Which of the crystals that contain aluminium has the wanted band gap

Which of 11 crystals that contain aluminium has a band gap of 3.64 eV, within 0.20 eV? To find out, the band gap is calculated with LDA in CP2K 2026.2 for one candidate at a time. For each candidate, the mean nearest-neighbour distance is already known from earlier calculations, and we list it below.

```
candidate    structure  mean nearest-neighbour distance (Å)
Al2In2SbN3        P3m1                                 2.06
Al7SbAs6         I-4m2                                 2.46
Al4SiSnO10        Amm2                                 1.81
GaAl3N4             Cm                                 1.88
Al4AsP3          P-43m                                 2.37
AlGa2InSb3P         Pm                                 2.52
AlB3As4           Amm2                                 2.11
Al3Ga4Sb7          R3m                                 2.63
AlGa4N5          I-4m2                                 1.92
Al3Ag             Cmmm                                 2.81
Al2Ga2Sb3P        Amm2                                 2.49
```

The search is guided by a trend seen in earlier results for crystals that contain aluminium, namely that those with a larger mean nearest-neighbour distance mostly have a smaller band gap.

Starting with AlGa4N5, we obtain a band gap of 2.23 eV.

The result lies below the target, and we therefore turn to a crystal with a smaller mean nearest-neighbour distance: Al4SiSnO10, whose mean nearest-neighbour distance is 1.81 Å. It gives 3.91 eV.

A straight line through the last two results puts the target at a mean nearest-neighbour distance of about 1.83 Å. Of the candidates left, GaAl3N4 comes nearest, at 1.88 Å, and it gives 3.77 eV.

With this value inside the tolerance, the search is complete after three runs, and this crystal is the one sought.